The question here is at which pressure the mean nearest-neighbour distance of CsCdCl3 (cubic perovskite) reaches 2.85 Å, within 0.01 Å. We answer it with r2SCAN calculations in VASP 6.6.1. We can run the calculation at 0, 0.5, 1 and 1.5 GPa, and at no other setting.

We start at 1 GPa and obtain 2.82 Å. The result so far is too low, and pressure usually brings the atoms closer together. On that basis the search continues with 0 GPa, which returns 2.85 Å. With this result inside the tolerance, the search is complete. It took two runs in total.